## Screening crystals of space group Amm2 by band gap

The aim is to find, among 15 crystals of space group Amm2, one with a band gap of 3.752 eV to within 0.100 eV. Each candidate was calculated in turn with PBE in the unnamed code. For each candidate, the formation energy from earlier calculations is as follows:

| candidate | formation energy (eV/atom) |
|---|---|
| CaTi2PbSeO5 | -2.406 |
| Ba2VSbO6 | -2.404 |
| Rb5LiS6 | -0.862 |
| Fe2WB3 | -0.314 |
| MgCdSn2PbS5 | -0.621 |
| Si5C | 0.280 |
| ZrWO5 | -2.584 |
| SrCaHf2O6 | -3.253 |
| SrSc4PbO8 | -3.022 |
| Zr2HfGeO8 | -2.835 |
| Co9Cu | 0.036 |
| Ge4Sn2TeSeS4 | -0.226 |
| BaSrHf2O6 | -3.309 |
| SnAs2H5CI3 | 0.181 |
| CaZrSi2 | -0.576 |

For crystals of space group Amm2, earlier results show that a higher formation energy mostly goes with a smaller band gap. The choice of candidate follows this. The search starts with SnAs2H5CI3, giving 0.697 eV. The value is too low, so the next candidate, Zr2HfGeO8, has a lower formation energy (-2.835 eV/atom). It yields 2.432 eV. Too low. A lower formation energy should help, so BaSrHf2O6 (-3.309 eV/atom) comes next, giving 3.691 eV. So this is the one, and the search is complete after three runs.